Using HSE06 in VASP, we calculate the minimum direct gap of 9 crystals of space group P-62m one at a time until one comes to 2.969 eV, within 0.100 eV. All structures used here had first been relaxed with r2SCAN.

The table below lists the known mean atomic mass of each candidate.

| candidate | mean atomic mass (u) |
|---|---|
| K5CuSe3 | 55.1 |
| CaCuAs | 59.5 |
| K5NaSe3 | 50.6 |
| Ba2H3NO6 | 32.3 |
| Sr2H3NO6 | 24.0 |
| Ca2H3NO6 | 16.1 |
| CaAs | 57.5 |
| K5LiSe3 | 48.8 |
| K5AgSe3 | 60.0 |

For crystals of space group P-62m, earlier results suggest that the minimum direct gap is mostly smaller where the mean atomic mass is higher. We let this guide the search. Our first choice is K5CuSe3. Its minimum direct gap is 1.639 eV. That is too low, so next comes a crystal with a lower mean atomic mass: K5LiSe3, whose mean atomic mass is 48.8 u. It gives 2.246 eV. Since this falls short, the next candidate should have a lower mean atomic mass. We take Ba2H3NO6, with 32.3 u, and get 4.552 eV. After three runs, the search stops without finding the crystal. The rule behind the search places its mean atomic mass between 32.3 u and 48.8 u, and no candidate left untried has a value there. The nearest we came was K5LiSe3, with 2.246 eV.